**Search among crystals of three elements for a target formation energy**

Among 12 crystals of three elements, I searched for one with a formation energy within 0.100 eV/atom of -1.087 eV/atom, calculating the candidates one at a time with LDA in SIESTA 5.4.2. For each candidate, the mean nearest-neighbour distance is already known from earlier calculations. I collect these values in the following table.

| candidate | structure | mean nearest-neighbour distance (Å) |
|---|---|---|
| LiInSe2 | P3m1 | 2.49 |
| TaSnS4 | P2/m | 2.47 |
| Ti3Al4Ni2 | C222 | 2.51 |
| Hf2In2O7 | C2/m | 1.98 |
| Ga7As5P2 | R3m | 2.40 |
| HfSnO4 | P-4m2 | 2.04 |
| PbSb2Te4 | I-4m2 | 3.04 |
| NbCrS4 | Cmmm | 2.30 |
| Cd3Te2Se | P6_3mc | 2.68 |
| LiAlS2 | P3m1 | 2.22 |
| ZrHfO4 | Pc | 2.05 |
| HfSiC2 | R3m | 1.95 |

For crystals of three elements, earlier results indicate that a larger mean nearest-neighbour distance mostly goes with a higher formation energy, and I chose the candidates with this in mind.

For the first candidate, PbSb2Te4, the formation energy is -0.045 eV/atom. Too high, so I looked for a smaller mean nearest-neighbour distance and took Ti3Al4Ni2 (2.51 Å). The result is -0.212 eV/atom. Since the result is too high, the next candidate has a smaller mean nearest-neighbour distance. I chose LiAlS2 (2.22 Å), which gives -1.289 eV/atom. A straight line through the last two results puts the target at a mean nearest-neighbour distance of about 2.27 Å. Of the remaining candidates, NbCrS4 comes nearest, at 2.30 Å. It gives -0.935 eV/atom. I made four runs in total and did not find the crystal I was looking for. By the rule behind the search and the values obtained, its mean nearest-neighbour distance should lie between 2.22 Å and 2.30 Å. None of the candidates left untried falls in that window. The nearest value came from NbCrS4, with -0.935 eV/atom.